Candidates from crystals of space group Cm with a required effective electron mass

We look for a crystal among 8 crystals of space group Cm whose effective electron mass is 1.5 mₑ, to within 0.1 mₑ. Each candidate is calculated in turn with SCAN, using VASP. These calculations start from structures that had previously been relaxed with PBEsol.

Previous calculations have established the band gap of each candidate. These values are collected here.

| candidate | band gap (eV) |
|---|---|
| Sn4Se3S5 | 0.7 |
| ScAlGa2O6 | 4.0 |
| MnCdSeS | 0.9 |
| ScAlGaInO6 | 3.4 |
| TaNbAl2O8 | 4.1 |
| Ta2NbPO10 | 2.6 |
| AlGa3In2N6 | 1.3 |
| ScAl2In3N6 | 1.6 |

Since earlier results for crystals of space group Cm show that a larger band gap mostly goes with a larger effective electron mass, the band gap serves as a guide in this search.

Starting with AlGa3In2N6, we obtain an effective electron mass of 0.2 mₑ. Since the value is too low, the next candidate is TaNbAl2O8, with a larger band gap of 4.1 eV. Its result is 1.5 mₑ. Since this is within the tolerance of the target, no further crystals need to be examined.